Finding the thickness of a film with (11-20) faces that gives BN (wurtzite) a set mean nearest-neighbour distance

The thickness of a film with (11-20) faces is sought at which the mean nearest-neighbour distance of BN (wurtzite) comes to 1.5097 Å (tolerance 0.0020 Å). Method: CHGNet 0.3.0 in the chgnet package. Only the settings 5.1, 7.7, 10.2 and 12.8 Å are available for runs.

First, at 10.2 Å, the result is 1.5233 Å. Too high, but which way to go is not yet known. At 12.8 Å: 1.5315 Å. The last step led away from the target. The other side, at 7.7 Å, gives 1.5087 Å. The result is close enough to 1.5097 Å, so the search is complete after three runs.